At which strain along [100] under uniaxial stress does the Fermi velocity of NiPtRu2 (P4/mmm) reach 3.076 ×10⁵ m/s, give or take 0.007 ×10⁵ m/s? Calculations with PBE in FLEUR can answer that. The structures themselves were not relaxed in these calculations. That step had been done earlier with PBEsol. The possible settings are -2.4, -1.2, 0, +1.2 and +2.4 %. Runs at other values are not an option.

At +1.2 %, the first calculation comes out at 3.096 ×10⁵ m/s.

The value is above the target, and it is not yet clear which way the setting should change. At 0 % the result is 3.063 ×10⁵ m/s.

Neither 0 % nor +1.2 % works. These neighbouring settings give results on either side of the target of 3.076 ×10⁵ m/s, but both fall outside the tolerance. The best we can do is 0 %, which gives 3.063 ×10⁵ m/s, while a straight line between the two results crosses the target at about +0.5 %.